## Finding the pressure at which InSb (zinc blende) reaches a given density

We want to find the pressure that brings the density of InSb (zinc blende) to 6.20 g/cm³, with a tolerance of 0.02 g/cm³, using PBE calculations in the unnamed plane-wave code. Runs are available only at -2, -1, 0, 0.3, 0.7, 1.5, 3, 5, 7, 7.5, 10, 15, 30, 50, 75 and 100 GPa, and no intermediate settings may be used.

At 0 GPa, the starting point, the result is 5.38 g/cm³. So far the value is too low. Since pressure raises the density, the next setting should lie on the side that corrects this, and we therefore try 1.5 GPa, which gives 5.58 g/cm³.

A straight line through the last two runs reaches the target at about 6.15 GPa. The nearest available setting is 7 GPa, and it gives 6.17 g/cm³. The straight line through the two latest runs meets the target at about 7.28 GPa. Taking the nearest available setting, 7.5 GPa, we find 6.21 g/cm³. This is within the tolerance of the target, so the search ends here.